Our goal is a band gap on the k-point mesh of 4.3 eV, within 0.1 eV, and the candidates are 9 crystals of space group P-6c2 that contain fluorine. Each is calculated separately with r2SCAN using VASP. The structures used here were not relaxed with the same method but had been relaxed beforehand with PBE+U. A gap below 0.1 eV counts as zero. The mean atomic mass is already known for every candidate, and the table below lists it.

| candidate | mean atomic mass (u) |
|---|---|
| CsZn3FeF9 | 39.71 |
| KBe3NiF9 | 21.13 |
| NaBe3NiF9 | 19.98 |
| RbZn3FeF9 | 36.32 |
| KZn3FeF9 | 33.00 |
| NaZn3FeF9 | 31.85 |
| KMnBe3F9 | 20.86 |
| KMnZn3F9 | 32.94 |
| RbMnHg3F9 | 65.23 |

Since earlier results for crystals of space group P-6c2 that contain fluorine show that a higher mean atomic mass mostly goes with a smaller band gap on the k-point mesh, the mean atomic mass of each candidate serves as a guide in choosing which one to try. We start with KZn3FeF9, for which the calculation gives 0.1 eV. Because the last value is too low, the next candidate should have a lower mean atomic mass. KMnBe3F9, at 20.86 u, is chosen and yields 4.3 eV. The calculation for KMnBe3F9 gives 4.3 eV, which meets the target of 4.3 eV. In total, two runs were needed.